The task is to find, among 11 films that contain selenium, one whose ionisation energy is 4.81 eV to within 0.04 eV. Each candidate is calculated in turn with LDA in PySCF. These calculations start from structures that had already been relaxed with PBEsol.

Earlier calculations give the band gap of each candidate, listed in the table below.

| candidate | crystal structure | film | band gap (eV) |
|---|---|---|---|
| Ge3Se2O4(101) | – | 7 Å, Se at the surface | 0.602 |
| In2SeS(100) | Pmn2_1 | 8.1 Å | 0.799 |
| CdSe(110) | zinc blende | 8.6 Å | 1.305 |
| ZnSe(10-10) | wurtzite | 10.3 Å | 1.641 |
| Hg2TeSe(110) | – | 9 Å, Te at the surface | 0.486 |
| Pb2SeS(100) | Pmn2_1 | 8.6 Å | 0.909 |
| Hg5Se4S(11-20) | R3m | 8.6 Å | 0.533 |
| Ge2SnTe2Se(010) | Cm | 6.3 Å | 0.309 |
| SnPbSeS(11-20) | R3m | 4.2 Å | 1.220 |
| GePbSeS(100) | Pmn2_1 | 8.1 Å | 0.768 |
| SnPb4Te4Se(11-20) | R3m | 9.1 Å | 0.704 |

For films that contain selenium, earlier results suggest that the ionisation energy tends to be higher when the band gap is larger. We let this guide the search.

The first candidate is In2SeS(100), and its ionisation energy comes out as 5.65 eV.

Too high. We therefore choose Ge2SnTe2Se(010), whose band gap is smaller (0.309 eV), and find 4.80 eV.

The result fits the target of 4.81 eV, so this is the crystal we wanted. In all, the search took two runs.